I sought, among 14 crystals of space group I422, a crystal with a lattice parameter a of 6.51 Å within 0.09 Å. The lattice parameter a was computed with SevenNet-0 in SevenNet, one candidate at a time. I list here the mean atomic mass of the candidates, a quantity already available for all of them.

```
candidate   mean atomic mass (u)
Al4CuPt                       61
MnAl4Cu                       38
HgPtPb4                      204
CaPbB4C4                      34
NiHgPb4                      181
In4NiAg                      104
Al4CuIr                       61
CoHgPb4                      181
SrCaPd8Sn4                   104
SrCaCo8Sn4                    77
Al4CuRu                       45
YGa3Te4                      101
YIn3Te4                      118
MnCoSn4                       98
```

Among crystals of space group I422, a higher mean atomic mass has mostly gone together with a larger lattice parameter a in earlier results, and I let this guide my choice. The search starts with In4NiAg. Its lattice parameter a is 6.76 Å. As the value is too high, I went on to MnCoSn4, whose mean atomic mass of 98 u is lower. The calculation gives 6.52 Å. That matches the target of 6.51 Å, and the search among the crystals is complete.